The aim is to find, among 11 crystals of four elements, a crystal with a density of 2.65 g/cm³, accepted within 0.20 g/cm³. Each candidate is calculated separately with MACE-MPA-0+D3(BJ), using MACE 0.3.16. The search is guided by the mean atomic mass, which is known for each candidate and listed here.

```
candidate    structure  mean atomic mass (u)
SrMgTi2O6        Fm-3m                 30.37
MgCd2HgTe4          Cm                120.01
HfCd2GeO6           R3                 57.19
KCuH2O2             C2                 22.78
Lu2GaInSe6       P-6m2                100.83
Mg3Zn2CdSe6       P3m1                 65.83
Zn4CdTe4S         Imm2                 91.64
AlGaIn8Sb10         Cm                111.64
TaNbTl2O6       P4/mmm                 77.86
ZnAlGaO4          Imma                 32.30
Ti4Ni4Si3Ge      P-43m                 48.59
```

For crystals of four elements, earlier results indicate that the density is mostly higher where the mean atomic mass is higher. The search uses this to decide which candidate to try.

Starting with Lu2GaInSe6, the calculated density is 6.37 g/cm³.

The last result exceeds the target, so SrMgTi2O6 is calculated next, with a lower mean atomic mass of 30.37 u. It gives 4.34 g/cm³.

The result is above the target. The search therefore moves to a crystal with a lower mean atomic mass, KCuH2O2 (22.78 u), which gives 2.65 g/cm³.

With this result inside the tolerance, the crystal is identified, and the workflow stops after three runs.